**Thickness of a film with (001) faces as a means of adjusting the ionisation energy of Li2O (Pnma)**

We sought the thickness of a film with (001) faces at which the ionisation energy of Li2O (Pnma) reaches 3.361 eV, within 0.010 eV, using EV93 calculations in VASP. Before these calculations, the structures were relaxed with HSE06, which is a different method. Runs can be performed at 5.8, 8.7, 11.7 and 14.6 Å, and at no other setting.

The starting point was 11.7 Å, which gave 3.434 eV. The value was too high, but one run cannot show the direction. We therefore ran a second calculation at 14.6 Å and obtained 3.445 eV. The last run moved away from the target, so we went to the opposite side, at 8.7 Å. This gave 3.365 eV. This meets the tolerance. In total, the search required three runs.